A target density of states near the Fermi level among crystals that contain germanium

We have 10 crystals that contain germanium and want the one whose density of states near the Fermi level is 0.475 states/eV per atom, give or take 0.020 states/eV per atom. Using SCAN in VASP, we compute the density of states near the Fermi level candidate by candidate. For reference, these are the volumes per atom of the candidates from earlier calculations.

```
candidate,volume per atom (Å³)
Ge3Sn (P3m1),25.8
Sc2GeTe (R-3m),23.3
NiPtGe2 (P2_1/m),14.5
PdIrGe (P4/nmm),15.3
TiNbGe4 (F222),15.9
TiPdGe (P4/nmm),15.7
LiGe (Immm),19.3
NiPtSiGe (Pm),13.9
Pd2Pt2SiGe (Pmmm),15.6
CaPd2Ge2 (I4/mmm),18.5
```

The choice is guided by earlier results for crystals that contain germanium, in which those with a larger volume per atom mostly have a lower density of states near the Fermi level.

Our first calculation, for Ge3Sn, gives 0.071 states/eV per atom.

Too low, so we move to a smaller volume per atom and try CaPd2Ge2 (18.5 Å³), which gives 0.482 states/eV per atom.

This crystal meets the target, and we stop after two runs.